We ask at which biaxial strain in the (0001) plane the mean nearest-neighbour distance of WMoTe2S2 (P3m1) reaches 2.5428 Å, within 0.0008 Å, and answer this with calculations using PBE+D3(BJ) in VASP 6.6.1. Only the settings -3, -2, -1 and 0 % enter the calculations, so the answer must come from among them.

The first run, at -1 %, gives 2.5364 Å.
The current result is too low, and stretching a crystal usually moves its atoms apart. The next run therefore uses 0 % and yields 2.5425 Å.
With this result inside the tolerance, the search concludes.